The aim is to find the strain along [100] under uniaxial stress at which the volume per atom of GeSnSe4 (I-4) reaches 29.871 Å³, to within 0.020 Å³. The volume per atom is calculated with r2SCAN in the unnamed code. Calculations are available only at the following settings: -3, -2, -1 and 0 %.

The first setting tried is 0 %, and the value there is 30.374 Å³. The next run uses -1 % and gives 30.212 Å³. This choice follows from the value so far being too high, since stretching a crystal usually gives it more volume. The last two runs, joined by a straight line, point to about -3.1 %. The nearest setting that can be used is -3 %, giving 29.876 Å³. As this falls within the tolerance, the search is complete.